Screening films with (010) faces for a target minimum direct gap

Using LDA in CP2K, candidates from 14 films with (010) faces are calculated one after another to find a minimum direct gap of 1.5 eV, within 0.1 eV.

Listed below is the mean nearest-neighbour distance of every candidate, as obtained in earlier calculations.

```
candidate         crystal structure                     film  mean nearest-neighbour distance (Å)
Zn3Hg2SeS4(010)                Imm2                    5.9 Å                               2.3369
K3Se2Cl3O7(010)                   –   8 Å, Se at the surface                               1.8193
K3S2Cl3O7(010)                    –    8 Å, S at the surface                               1.7939
CdSiN2(010)                  Pna2_1                   10.0 Å                               1.8237
Y2Al4Ga3N9(010)                   –   14 Å, Y at the surface                               1.9197
Ge2TeS(010)                      Cm                   11.9 Å                               2.5049
GaIn2P3(010)                   Imm2                   12.1 Å                               2.4086
Al4Ga3In2N9(010)                  –  14 Å, In at the surface                               1.9114
Ge3TeSeS(010)                    Cm                    9.9 Å                               2.4900
AlIn2SbP2(010)                 Imm2                    8.6 Å                               2.4966
AlIn2P3(010)                     Cc                    7.0 Å                               2.3843
YSc2N3(010)                    Immm                    4.6 Å                               2.1331
AlGa2N3(010)                   Immm                    4.2 Å                               2.0333
SnPb4Se5(010)                  R-3m                    4.3 Å                               2.7554
```

For films with (010) faces, earlier results point to a link: a larger mean nearest-neighbour distance usually comes with a smaller minimum direct gap. The search uses this as a guide.

The first candidate is SnPb4Se5(010), with a minimum direct gap of 1.2 eV.

The value lies below the target, so the search turns to a smaller mean nearest-neighbour distance and takes Ge2TeS(010), at 2.5049 Å. This gives 0.8 eV.

Contrary to expectation, the value for Ge2TeS(010) is further from the target, showing that the mean nearest-neighbour distance is not the only factor. The search continues from here. Since the result is below the target, the next candidate has a smaller mean nearest-neighbour distance. The choice is YSc2N3(010) (2.1331 Å), which gives 0.3 eV.

Against the rule of thumb, YSc2N3(010) takes the result further from the target. The mean nearest-neighbour distance alone does not decide, and the search goes on. With the result too low, K3S2Cl3O7(010) is chosen for its smaller mean nearest-neighbour distance of 1.7939 Å. It yields 3.4 eV.

According to a straight line through the last two points, a mean nearest-neighbour distance of about 2.0018 Å should meet the target. The closest remaining choice, AlGa2N3(010) at 2.0333 Å, gives 1.5 eV.

That value lies close enough to 1.5 eV, and this crystal ends the search after five runs.